Among 13 crystals of space group R-3m, we are looking for one whose longitudinal speed of sound is 6.3 km/s, to within 0.1 km/s. Each candidate is calculated in turn with EAM in LAMMPS 22 Jul 2025. The table below lists the mean atomic mass of each candidate, which is already known.

```json
[
  {"candidate": "AgPt", "mean atomic mass (u)": 151},
  {"candidate": "Pd5Pt3", "mean atomic mass (u)": 140},
  {"candidate": "Co2Cu3", "mean atomic mass (u)": 62},
  {"candidate": "Cu6Pt", "mean atomic mass (u)": 82},
  {"candidate": "Fe6CoPt", "mean atomic mass (u)": 74},
  {"candidate": "CoNiCu2", "mean atomic mass (u)": 61},
  {"candidate": "Ta2Mo3", "mean atomic mass (u)": 130},
  {"candidate": "Co2Ag3", "mean atomic mass (u)": 88},
  {"candidate": "Co2Ni2Pd", "mean atomic mass (u)": 68},
  {"candidate": "Co2Au3", "mean atomic mass (u)": 142},
  {"candidate": "Cu4Pt", "mean atomic mass (u)": 90},
  {"candidate": "AlNi", "mean atomic mass (u)": 43},
  {"candidate": "Ag3Au2", "mean atomic mass (u)": 144}
]
```

We can use what earlier results tell us about crystals of space group R-3m. In these, the ones with a higher mean atomic mass mostly have a lower longitudinal speed of sound, and this steers the search. First up is Pd5Pt3. Its longitudinal speed of sound is 4.6 km/s. The result is below the target. We therefore move to a lower mean atomic mass and try CoNiCu2 (61 u), which gives 5.1 km/s. Too low. The next candidate should have a lower mean atomic mass, so we pick AlNi, with 43 u, and get 6.3 km/s. This crystal matches the target of 6.3 km/s, so the search ends after three runs.